Calculations with PBE in VASP 6.6.1, one candidate at a time, are used to find which of 14 films that contain silicon has a work function of 2.178 eV, within 0.080 eV.

From earlier calculations we already know the mean nearest-neighbour distance of every candidate. These values are collected in the following table.

| candidate | crystal structure | film | mean nearest-neighbour distance (Å) |
|---|---|---|---|
| CoNiSi2(100) | Pmn2_1 | 9.5 Å | 2.248 |
| Ti2NiPtSi4(010) | – | 13 Å, Ni at the surface | 2.457 |
| LaPd2Si2(100) | I4/mmm | 8.6 Å | 2.577 |
| ZrPtSi2(010) | Pmn2_1 | 11.6 Å | 2.522 |
| LaSi2(100) | I4_1/amd | 8.7 Å | 2.597 |
| NiSi2(110) | fluorite | 7.7 Å | 2.334 |
| Sr2Si(010) | Pnma | 5.2 Å | 3.076 |
| WSi2(001) | – | 8 Å, Si at the surface | 2.563 |
| W2MoSi6(001) | Immm | 9.7 Å | 2.572 |
| Si2C(010) | C2/m | 6.5 Å | 1.751 |
| SrSi(100) | Cmcm | 4.8 Å | 2.764 |
| ScTaRu2Si2(100) | Pmn2_1 | 4.0 Å | 2.473 |
| V3GaCo3Si2(110) | – | 12 Å, Ga at the surface | 2.315 |
| Mn2SiGe(100) | P2_1 | 9.3 Å | 2.372 |

Among films that contain silicon, a larger mean nearest-neighbour distance mostly goes with a smaller work function, according to earlier results. This helps us choose the next candidate.

The first candidate is ScTaRu2Si2(100), and its work function comes out as 3.951 eV. We are above the target, so we move to Sr2Si(010), with a larger mean nearest-neighbour distance of 3.076 Å. Its result is 2.191 eV. This is the crystal we were looking for, so the search ends after two runs.